Finding the biaxial strain in the (0001) plane that gives Si3Ge (R3m) a chosen density

Using Tersoff in LAMMPS 22 Jul 2025, I searched for the biaxial strain in the (0001) plane at which Si3Ge (R3m) has a density of 3.23 g/cm³, with a tolerance of 0.01 g/cm³. The calculations were limited to the settings -1.5, -0.75, 0, +0.75 and +1.5 %. Any answer therefore refers to one of these values rather than to a point in between.

The first run, at 0 %, gives 3.16 g/cm³. It is known that stretching a crystal usually lowers its density. As the result up to this point was too low, this pointed towards -0.75 %, which gave 3.19 g/cm³. A linear estimate based on the last two runs gives about -1.75 %. The nearest available setting is -1.5 %, and there the result is 3.23 g/cm³. The result is within the tolerance of the target, so the search finished after three runs.